Using VASP with PBEsol, we search for the biaxial strain in the (0001) plane that brings the mean nearest-neighbour distance of AlGa7As6P2 (R3) to 2.382 Å within 0.002 Å. Calculations are available only at -1.2, 0, +1.2 and +2.4 %.

We begin at +2.4 % and obtain 2.413 Å. Because stretching a crystal usually moves its atoms apart, a value that is too high points to +1.2 %. It gives 2.402 Å. A linear estimate from the last two runs points to about -1.0 %. We run the nearest setting, -1.2 %, and obtain 2.382 Å. This meets the target of 2.382 Å within tolerance, ending the search after three runs.

All runs described above are listed below in the order performed.

| strain (%) | mean nearest-neighbour distance (Å) |
|---|---|
| 2.4 | 2.413 |
| 1.2 | 2.402 |
| -1.2 | 2.382 |